# A target band gap among crystals that contain selenium

Task: pick out, from 10 crystals that contain selenium, one with a band gap of 2.0 eV (within 0.1 eV). The band gap comes from PBEsol runs in Elk 10.4.9, one crystal per run.

The mean atomic mass of each candidate is known in advance. Here it is.

| candidate | mean atomic mass (u) |
|---|---|
| Na2Se (antifluorite) | 41.65 |
| CdPbSe2 (R-3m) | 119.39 |
| ZnSe (NiAs type) | 72.18 |
| Zn6TeSe4S (P3m1) | 72.32 |
| Be2SeS (P-4m2) | 32.26 |
| SnSe (rock salt) | 98.84 |
| HgCdSe2 (P-4m2) | 117.74 |
| CdSe (zinc blende) | 95.69 |
| Mg3Ag2Se4 (P-43m) | 67.17 |
| ZnCu2GeSe4 (I-42m) | 72.62 |

Earlier work on crystals that contain selenium helps here. In those crystals, the band gap mostly falls as the mean atomic mass rises. So we pick candidates accordingly. Start with Be2SeS. The calculated band gap is 2.3 eV. That is too high. So we pick a crystal with a higher mean atomic mass: Na2Se, whose mean atomic mass is 41.65 u. It gives 2.0 eV. That is the crystal we wanted. It took two runs.